Volume per atom of Zr2VRu3Si3 (Amm2) as a function of strain along [001] under uniaxial stress

The strain along [001] under uniaxial stress required for Zr2VRu3Si3 (Amm2) to have a volume per atom of 14.841 Å³, within a tolerance of 0.010 Å³, is found through a series of PBEsol calculations in VASP. Runs can be carried out at 0, +1.5, +3 and +4.5 %, and at no other setting.

At +1.5 %, the initial run gives 14.912 Å³.
It is known that stretching a crystal usually gives it more volume. As the result so far is too high, the search moves to 0 %, where the value is 14.834 Å³.
This is within the tolerance, and the search ends after two runs.